Which of 9 crystals of three elements comes to a Debye temperature of 357.3 K, within 8.0 K? Calculations with PBEsol in the unnamed code, made one candidate at a time, answer this. I list below the mean nearest-neighbour distance of the candidates, as known from earlier calculations.

| candidate | structure | mean nearest-neighbour distance (Å) |
|---|---|---|
| AlMoO4 | Cmmm | 1.896 |
| AlIn4As5 | R3m | 2.577 |
| ScNiGe | P-62m | 2.543 |
| Pd3PtSi4 | Pm | 2.425 |
| Ga2CoNi | P4mm | 2.471 |
| Co2AgW | P4/mmm | 2.567 |
| TiCu4Ru | F-43m | 2.488 |
| RbGaTe2 | P6_3/mmc | 3.039 |
| Hf3VCo4 | Im-3m | 2.653 |

The choice was guided by earlier results for crystals of three elements, in which a larger mean nearest-neighbour distance mostly came with a lower Debye temperature.

A first calculation for Hf3VCo4 gave 328.9 K.

To bring the value up, I chose Co2AgW, whose mean nearest-neighbour distance is smaller at 2.567 Å. Its result was 309.5 K.

Co2AgW did not follow the expected trend, and its result lies further from the target. Factors other than the mean nearest-neighbour distance evidently play a part. As the result was below the target, the next candidate needed a smaller mean nearest-neighbour distance. TiCu4Ru, with 2.488 Å, gave 356.9 K.

With this result inside the tolerance, this crystal is the one sought, found after three runs.